**Density of CoSi (P2_13) as a function of strain along [001] under uniaxial stress**

The aim was to find the strain along [001] under uniaxial stress at which the density of CoSi (P2_13) reached 6.669 g/cm³, within 0.004 g/cm³. This was answered with MACE-MPA-0 calculations in MACE. Runs were possible only at the following settings: -1, 0, +1 and +2 %.

At 0 %, the first run gave 6.728 g/cm³. The result up to this point was too high, and stretching a crystal usually lowers its density. The search therefore went on with +2 %, which gave 6.670 g/cm³. The value lay within the tolerance, which ended the search.